**Screening films that contain sulfur for a given electron affinity**

Using HSE06 in VASP 6.6.1, we calculate the electron affinity of 9 films that contain sulfur one by one until a value of 5.230 eV, within 0.030 eV, is found. The calculations start from structures previously relaxed with r2SCAN.

The band gap of each candidate is known from earlier calculations and is listed below.

| candidate | crystal structure | film | band gap (eV) |
|---|---|---|---|
| ThSO(100) | P4/nmm | 3.9 Å | 4.453 |
| InCdSbS(11-20) | R3m | 11.0 Å | 1.485 |
| Cd3SeS2(010) | Imm2 | 12.6 Å | 2.228 |
| CdS(10-10) | wurtzite | 10.7 Å | 2.456 |
| Cd4Te2SeS(11-20) | R3m | 4.4 Å | 2.807 |
| CdHg4S5(100) | Imm2 | 4.2 Å | 2.242 |
| MgPb3S4(10-10) | R-3m | 3.5 Å | 1.027 |
| HgS(110) | zinc blende | 22.9 Å | 0.852 |
| Cd2TeS(11-20) | R3m | 4.4 Å | 2.931 |

Among films that contain sulfur, a larger band gap mostly goes with a smaller electron affinity, according to earlier results. The search uses this trend.

As the first candidate, Cd3SeS2(010) has an electron affinity of 4.143 eV. This is below the target, so a crystal with a smaller band gap is next: HgS(110), with 0.852 eV. It gives 5.217 eV. The search is thus complete after two runs, with this crystal as the result.